Which of 11 point defects in crystals that contain silicon has a substitution energy of 5.1 eV, within 0.2 eV? We calculate the substitution energy with r2SCAN+D3(BJ) in the unnamed plane-wave code, one candidate at a time.

Each candidate's distance to the site's neighbours has been calculated before. The values are listed below.

```
candidate,crystal structure,defect,mean distance to neighbours (Å)
SiB3,Imma,"Bi-doped, cell of 64 atoms",2.200
Si2GeN4,Imma,"S-doped, cell of 28 atoms",2.206
Cd2SiGeO6,R3,"Sb-doped, cell of 40 atoms",2.004
BaSi2,P4_332,"Sn-doped, cell of 48 atoms",2.641
Si3N4,I-43d,"Ce-doped, cell of 56 atoms",2.151
ZnCdSi2As4,I-4,"Au-doped, cell of 64 atoms",2.524
SiSe2,Ibam,"Cu-doped, cell of 36 atoms",2.323
SiS2,P2_1/c,"In-doped, cell of 36 atoms",2.458
ZnCu2SiS4,Pmn2_1,"Ga-doped, cell of 32 atoms",2.451
Si3SnO8,Immm,"Bi-doped, cell of 48 atoms",2.099
ZnAg2SiS4,Pc,"Se-doped, cell of 32 atoms",2.502
```

We use a trend from earlier results. In point defects in crystals that contain silicon, the substitution energy is mostly lower when the distance to the site's neighbours is larger.

1. We start with In-doped SiS2. The result is 2.0 eV.
2. Since the result is too low, we choose a crystal with a smaller distance to the site's neighbours. This is Ce-doped Si3N4, at 2.151 Å. Its result is 1.9 eV.
3. Ce-doped Si3N4 breaks the rule of thumb. Its result moved away from the target. Clearly distance to the site's neighbours is not the only factor. We go on. Since the result is too low, we choose a crystal with a smaller distance to the site's neighbours. This is Sb-doped Cd2SiGeO6, at 2.004 Å. Its result is 5.2 eV.

That matches the target. The search stops here.